Young's modulus target across crystals of three elements

Goal: among 12 crystals of three elements, find one with a Young's modulus of 95.70 GPa, within 5.00 GPa. Young's modulus is calculated one candidate at a time with SevenNet-0 in SevenNet. Earlier calculations supply volume per atom for all candidates, listed below.

| candidate | structure | volume per atom (Å³) |
|---|---|---|
| Sr3LaBi2 | Immm | 39.21 |
| MnFe2Ni9 | P-3m1 | 11.12 |
| GeSn2N4 | Pm | 15.72 |
| NbWSi4 | Cmmm | 14.43 |
| Zr2TiC | P6_3/mmc | 17.39 |
| LaScO3 | P2/m | 14.34 |
| In5As4P | I-4 | 28.85 |
| Zn3Hg2Se5 | Imm2 | 26.41 |
| CaMg3Te8 | R-3 | 31.43 |
| Zr4AlPb | P-6m2 | 22.17 |
| TaPt6Mo | P-6m2 | 15.83 |
| Al4NiAg3 | R-3m | 15.79 |

Guide for the selection: in earlier results for crystals of three elements, volumes per atom and Young's moduli mostly move in opposite directions.

Run 1, NbWSi4: 167.96 GPa.

This is too high, so a crystal with a larger volume per atom comes next: In5As4P, whose volume per atom is 28.85 Å³. It gives 48.39 GPa.

Straight-line estimate for volume per atom: 23.14 Å³. Of the remaining crystals, Zr4AlPb (22.17 Å³) comes closest. Result 46.51 GPa.

Zr4AlPb goes the wrong way. Volume per atom alone does not decide the outcome. Result too low. Next candidate GeSn2N4, volume per atom 15.72 Å³, smaller than before. Result 98.10 GPa.

This crystal meets the target within tolerance. The search stops here.